### Tuning the density of Ti2Nb3CN4 (Immm) through the biaxial strain in the (010) plane

The target for Ti2Nb3CN4 (Immm) is a density of 7.109 g/cm³, within 0.020 g/cm³. The setting to find is the biaxial strain in the (010) plane, and PBEsol calculations in VASP are used for it. Only a fixed set of settings can be run here: -1.2, 0, +1.2 and +2.4 %.

Run one is at 0 % and yields 7.245 g/cm³.
The value so far is too high. Since stretching a crystal usually lowers its density, the next setting to try is +1.2 %. It gives 7.109 g/cm³.
That matches 7.109 g/cm³ within the tolerance, so no more runs are needed.